I looked for the pressure that brings the lattice parameter a of ScTaO4 (Pc) to 5.05 Å, within 0.01 Å, using SevenNet-l3i5 in SevenNet 0.13.0. For reference, the setup only allows runs at 0, 3, 6 and 12 GPa.

The first run, at 12 GPa, gives 4.93 Å. The value so far is too low. Since pressure usually shortens the lattice parameters, the next setting to try is 6 GPa, which gave 5.01 Å. Going by a straight line through the previous two points, the target should be near 3.0 GPa. At 3 GPa, the nearest setting on offer, the result is 5.05 Å. That sits within the tolerance of the target, so no further runs are needed. Total: three runs.